This search covers 11 crystals that contain niobium. The aim is a longitudinal speed of sound of 5.84 km/s, with a tolerance of 0.10 km/s, and the longitudinal speed of sound is computed with PET-MAD-S 1.6 in UPET for one candidate at a time. For each candidate, the mean nearest-neighbour distance is known from previous calculations, as listed below.

```
candidate,mean nearest-neighbour distance (Å)
TaNb (CsCl type),2.870
Ti2NbN3 (Immm),2.114
Nb3W (Fm-3m),2.836
ZrNb3N4 (C2/m),2.199
NbP (I4_1md),2.541
TiTaNb2C4 (P2/m),2.207
Ta5NbN6 (P-62m),2.083
K6NbVSe8 (R3),2.704
NbAuGeC (R3m),2.205
Ta2Nb2CN3 (P3m1),2.222
HfNbW4C6 (P3m1),2.185
```

A useful guide comes from earlier results for crystals that contain niobium: where the mean nearest-neighbour distance is larger, the longitudinal speed of sound is mostly lower.

1. We started with K6NbVSe8, which gives 2.73 km/s.
2. Since the value is too low, we picked HfNbW4C6, which has a smaller mean nearest-neighbour distance of 2.185 Å. The result is 5.85 km/s.

This is within the tolerance, so this crystal is the one sought.